## Steering MnCo4Ni3 (P-4m2) towards a target density of states near the Fermi level through the share of Co replaced by Fe

Calculations with PBEsol, run in VASP, are used to find the share of Co replaced by Fe that brings the density of states near the Fermi level of MnCo4Ni3 (P-4m2) to 1.122 states/eV per atom, allowing 0.005 states/eV per atom either way. Any answer has to come from a short list, since runs are available at 0, 6.25, 12.5 and 25 % and nowhere in between.

A first calculation at 12.5 % comes out at 1.151 states/eV per atom. That is too high, and a single run does not show which way to go, so a second is made at 6.25 %. It gives 1.138 states/eV per atom. The change was in the right direction, though too small. Pushing on to 0 % gives 1.121 states/eV per atom. This falls within the tolerance of the target, and the search ends after three runs. An interpolation between the runs places the exact value of 1.122 states/eV per atom at about 0.37 %.